### Selecting among crystals of three elements by volume per atom

We look for a crystal with a volume per atom of 14.92 Å³, within 0.70 Å³, among 12 crystals of three elements. Candidates are calculated one at a time with r2SCAN, using GPAW 26.7.0. The following table gives the mean atomic mass of every candidate. These values are known beforehand.

| candidate | structure | mean atomic mass (u) |
|---|---|---|
| TiNb5N6 | R32 | 49.7 |
| CaZnO2 | Cmmm | 34.4 |
| Pd5Pt3Mo4 | C2 | 125.1 |
| Al2GaP3 | P3m1 | 36.1 |
| Y2H2C | I-4m2 | 38.4 |
| InSiB | P6_3/mmc | 51.2 |
| MgGeN2 | P3m1 | 31.2 |
| Mg2TeSe | R3m | 63.8 |
| NbMoN2 | P6_3/mmc | 54.2 |
| AlFeO3 | R3c | 26.2 |
| ZnCuH3 | cubic perovskite | 26.4 |
| AlIn2As3 | Imm2 | 80.2 |

The selection is guided by a trend seen in earlier results for crystals of three elements: a higher mean atomic mass mostly comes with a larger volume per atom. The first candidate is Y2H2C, and its volume per atom comes out at 21.59 Å³. This is too high, so the next candidate has a lower mean atomic mass: ZnCuH3, whose mean atomic mass is 26.4 u. It gives 8.49 Å³. A linear estimate from the last two results places the target near a mean atomic mass of 32.3 u. The closest remaining candidate is MgGeN2 (31.2 u), which gives 11.96 Å³. The result is below the target. We therefore move to a crystal with a higher mean atomic mass, namely Al2GaP3 (36.1 u), which gives 20.58 Å³. That is too high. A candidate with a lower mean atomic mass is needed, so CaZnO2 (34.4 u) comes next and gives 15.11 Å³. With this result, the search for a crystal near 14.92 Å³ is complete.